Question: which of 13 crystals that contain aluminium has a Young's modulus of 233 GPa, within 7 GPa? The Young's modulus is calculated for one candidate at a time with MACE-MPA-0 in MACE.

Known values of the formation energy, from earlier calculations, are as follows.

```json
[
  {"candidate": "TiAlRuBiO6", "structure": "R3", "formation energy (eV/atom)": -2.05},
  {"candidate": "La2ScAlO6", "structure": "Fm-3m", "formation energy (eV/atom)": -3.50},
  {"candidate": "YAl2InO6", "structure": "P-3m1", "formation energy (eV/atom)": -2.88},
  {"candidate": "AlBAsN", "structure": "P3m1", "formation energy (eV/atom)": -0.59},
  {"candidate": "AlGa3In2N6", "structure": "Cm", "formation energy (eV/atom)": -0.42},
  {"candidate": "Al2Ga4SbAs2P3", "structure": "Cm", "formation energy (eV/atom)": -0.39},
  {"candidate": "AlGa3InAs4N", "structure": "Cm", "formation energy (eV/atom)": -0.28},
  {"candidate": "Eu2Al5GaPt2", "structure": "Amm2", "formation energy (eV/atom)": -0.79},
  {"candidate": "AlGa2SbAs2N2", "structure": "P3m1", "formation energy (eV/atom)": -0.13},
  {"candidate": "Zr8Al2C3N3", "structure": "P-3m1", "formation energy (eV/atom)": -1.11},
  {"candidate": "SrZrAl2O6", "structure": "P-3m1", "formation energy (eV/atom)": -3.05},
  {"candidate": "AlGaIn4N6", "structure": "Cm", "formation energy (eV/atom)": -0.30},
  {"candidate": "AlInSbN", "structure": "R3m", "formation energy (eV/atom)": -0.07}
]
```

Within crystals that contain aluminium, the formation energy and the Young's modulus have tended to move in opposite directions: those with a higher formation energy mostly have a lower Young's modulus. This informs the choice.

1. TiAlRuBiO6 was calculated first and gives 114 GPa.
2. Too low. Moving to a lower formation energy, the next candidate is La2ScAlO6 (-3.50 eV/atom), which gives 233 GPa.

Target of 233 GPa met. This crystal is the one the search was after.